To find an electron affinity of 2.02 eV, within 0.20 eV, among 11 films with (001) faces that contain oxygen, we evaluate the candidates one at a time with HSE06 in VASP 6.6.1. We take the geometries from an earlier relaxation with PBE.

The table below collects the band gap of every candidate, taken from earlier calculations.

```
candidate      crystal structure                    film  band gap (eV)
V2Sn3O10(001)                  –   8 Å, V at the surface          3.211
ZnWO4(001)                  P2/c                   7.5 Å          4.182
MgO(001)               rock salt                  10.6 Å          4.939
Ge5Se2O8(001)                  –  9 Å, Se at the surface          2.326
Ge5S2O8(001)                   –   9 Å, S at the surface          2.722
AlPO4(001)                  P2_1                  13.5 Å          6.252
GeSnO4(001)                 P2/c                  10.1 Å          2.231
HfTiO4(001)                 P2/c                   7.7 Å          3.791
GeO2(001)                      –   9 Å, O at the surface          3.567
SiGeO4(001)               P2_1/c                   9.4 Å          4.368
SrO(001)               rock salt                  15.6 Å          3.415
```

For films with (001) faces that contain oxygen, earlier results link a larger band gap to a smaller electron affinity in most cases, and the search relies on this link.

We begin with V2Sn3O10(001) and obtain 4.24 eV.

Since the value is too high, the search moves to MgO(001), whose band gap is larger at 4.939 eV. Its result is 1.43 eV.

The linear estimate from the two latest results points to a band gap near 4.576 eV. The closest remaining candidate is SiGeO4(001), at 4.368 eV, which yields 4.12 eV.

No untried candidate has a band gap between 4.368 eV and 4.939 eV, the range in which the results so far and the guiding rule place the wanted crystal. The search therefore ends here, after three runs. It comes closest to the target of 2.02 eV with MgO(001), at 1.43 eV.